Density of states near the Fermi level of TiGe2 (Fddd) as a function of thickness of a film with (001) faces

The question considered here is at which thickness of a film with (001) faces the density of states near the Fermi level of TiGe2 (Fddd) reaches 0.949 states/eV per atom, to within 0.020 states/eV per atom. It is answered by calculations with LDA in SIESTA. These calculations start from structures that had been relaxed with PBE. Only the settings 6.6, 8.8, 11 and 13.2 Å are accessible to calculation.

The initial run is made at 13.2 Å. It gives 0.731 states/eV per atom.

The search began at a setting at the edge of the range, where the value proved too low. This leaves settings on a single side, of which 11 Å comes next. Its result is 0.767 states/eV per atom.

The direction was right, the distance too small. A run at 6.6 Å, beyond the last setting, gives 1.080 states/eV per atom.

With the target between the values found at 6.6 Å and 11 Å, the search continues at 8.8 Å, which gives 0.948 states/eV per atom.

The result is thus close enough to the target, and the search is complete after four runs.